Search among crystals of space group Pm for a given mean nearest-neighbour distance

Goal: which of 15 crystals of space group Pm has a mean nearest-neighbour distance of 2.44 Å, within 0.04 Å? Mean nearest-neighbour distance calculated one candidate at a time, with PET-OMAD-S in UPET.

Candidates and their mean atomic mass, known in advance:

```
candidate	mean atomic mass (u)
Al5GaP6	33
Ta2NbPC2	85
Mo4SiGe7	77
Al8As7P	48
Si2GeN4	26
ScNbVMo	71
MgZn2CdTe4	97
TiTaNbCN2	60
Al3Ga2B3N8	23
AgB3P3	33
Ga8As7P	70
Ti3GeO8	29
Ti3SiO8	25
TiTa2CN2	75
Al5GaSb6	78
```

We pick using a trend seen before in crystals of space group Pm. Those with a higher mean atomic mass mostly have a larger mean nearest-neighbour distance. The trend is not assumed beyond crystals of space group Pm.

First calculation, Al5GaSb6: 2.66 Å.

The value is too high. With a lower mean atomic mass of 60 u, TiTaNbCN2 is next and gives 2.09 Å.

Linear estimate: mean atomic mass near 71 u. Nearest remaining candidate is ScNbVMo, at 71 u. Got 2.64 Å.

Linear estimate for mean atomic mass: 67 u. Ga8As7P is closest among those left, with 70 u. Value 2.43 Å.

This is the crystal we were looking for. The search ends.